## Tuning the density of Mn2TeO6 (P4_2/mnm) by strain along [110] under uniaxial stress

We ask at which strain along [110] under uniaxial stress the density of Mn2TeO6 (P4_2/mnm) reaches 5.897 g/cm³, within 0.006 g/cm³, and answer with PBEsol calculations in VASP. Runs are available at -3, -2, -1 and 0 % and at no other setting.

The first run, at 0 %, gives 5.857 g/cm³. It is known that stretching a crystal usually lowers its density. As the present result is too low, the search continues with -2 % and finds 5.938 g/cm³.

From the last two runs, a linear estimate puts the target at about -1.0 %. The run at -1 %, the nearest available setting, returns 5.897 g/cm³. With this the search reaches 5.897 g/cm³ within the tolerance and stops.